Question: which of the 13 films that contain iron has a net spin moment per atom of 1.6 μB, within 0.1 μB? The net spin moment per atom is calculated with PBE in GPAW, one candidate at a time. Structures: relaxed with PBEsol before these calculations. The density of states near the Fermi level of each candidate is known from earlier calculations:

| candidate | crystal structure | film | DOS within 0.2 eV of the Fermi level (states/eV per atom) |
|---|---|---|---|
| FeB(001) | Pnma | 4.0 Å | 0.38 |
| FeCo2Ge(110) | Heusler | 8.0 Å | 0.56 |
| Fe2AsI(11-20) | P-6m2 | 7.5 Å | 0.97 |
| Fe3B10P2(010) | – | 8 Å, P at the surface | 0.36 |
| NbZn2Fe(110) | P4/mmm | 3.9 Å | 0.54 |
| Mg2ZnFeO4(110) | – | 8 Å, Fe at the surface | 0.45 |
| Fe3NiPt(001) | – | 13 Å, Pt at the surface | 0.84 |
| Fe3Ge(0001) | P6_3/mmc | 6.2 Å | 0.82 |
| Fe6AuPt(111) | – | 8 Å, Au at the surface | 1.09 |
| FeCo3(110) | Pmmm | 8.0 Å | 1.06 |
| FeNi(11-20) | WC type | 7.4 Å | 1.04 |
| Fe2As(100) | P4/nmm | 8.9 Å | 0.91 |
| FeGe(001) | P2_13 | 9.2 Å | 0.95 |

Earlier results for films that contain iron show that those with a higher density of states near the Fermi level mostly have a larger net spin moment per atom. This guides the choice among the candidates.

1. Starting with FeGe(001), the net spin moment per atom comes out as 0.7 μB.
2. Too low, so a crystal with a higher density of states near the Fermi level is next: Fe6AuPt(111), with density of states near the Fermi level 1.09 states/eV per atom. It gives 2.1 μB.
3. Linear estimate from the last two results: density of states near the Fermi level about 1.04 states/eV per atom. Closest remaining candidate: FeNi(11-20), at 1.04 states/eV per atom. Result: 1.7 μB.

The target is 1.6 μB, and this crystal meets it. Total: three runs.